This search examines 14 crystals that contain nitrogen for an elastic constant C12 of 43.45 GPa, with a tolerance of 10.00 GPa. Each candidate is calculated individually with MACE-MPA-0, using MACE.

The candidates and their volume per atom, as known from earlier calculations, are given in the table below.

```
candidate           volume per atom (Å³)
ZrTaN2 (P-3m1)                      11.6
MnMoN (I-4m2)                       11.3
ZrNbWN3 (I4mm)                      11.4
NbMnN (I-4m2)                       12.4
Zr3CN2 (I4/mmm)                     12.5
HfAlN (P31m)                        13.0
CrMo2N3 (P-3m1)                      9.5
Ni3Sn2IN (R3m)                      17.4
AlIn3SbN3 (R3m)                     18.1
ZrVN2 (P4/mmm)                      10.8
AlGa4InN6 (P3m1)                    12.2
Zr3CN2 (P-3m1)                      12.5
Hf2W3N5 (I4/mmm)                    11.1
Ti2NbMoN4 (P4/mmm)                  10.1
```

In earlier results for crystals that contain nitrogen, the crystals with a larger volume per atom mostly have a lower elastic constant C12. The search makes use of this. For NbMnN, the first candidate, the elastic constant C12 comes out as 110.26 GPa. Since the result is too high, the search moves to a larger volume per atom. The candidate HfAlN, whose volume per atom is 13.0 Å³, gives 125.01 GPa. Contrary to expectation, the result for HfAlN moves away from the target. Since the volume per atom does not account for everything, the search is continued. Since the result is too high, the search moves to a larger volume per atom. The candidate Ni3Sn2IN, whose volume per atom is 17.4 Å³, gives 37.26 GPa. This result matches the target within the tolerance, so the crystal is the one being looked for. The search required three runs.